The question is at which pressure the maximum zone-centre phonon frequency without LO shift of ZrRu3C (Pm-3m) equals 532.40 cm⁻¹, to within 2.00 cm⁻¹. It is answered by PET-OMat-S calculations carried out in UPET. Runs are available only at the following settings: 0, 2, 4 and 6 GPa.

Run 1, at 6 GPa: 541.66 cm⁻¹. The first run used a setting at one end of the available range and gave a value above the target. Only settings on one side remain. The next run uses 4 GPa and gives 531.82 cm⁻¹. This value lies within the tolerance around the target of 532.40 cm⁻¹, so the search stops here.